### Protocol: setting the lattice parameter a of Y2Sc2AlN5 (Cm) through the share of Sc replaced by Pb

For Y2Sc2AlN5 (Cm), the share of Sc replaced by Pb is to be found at which the lattice parameter a comes to 10.9945 Å ± 0.0100 Å. Each setting is calculated with MACE-MPA-0 in MACE 0.3.16. Within this protocol, a run can be made at each of 0, 10, 16.67 and 25 %, and at no setting outside this list.

Run 1 is made at 10 %. It gives 10.8164 Å.

The result falls short of the target. With only one run the direction is unclear, so 25 % is tried as a second point and gives 11.0008 Å.

The result lies close enough to the target of 10.9945 Å, and the search stops after two runs.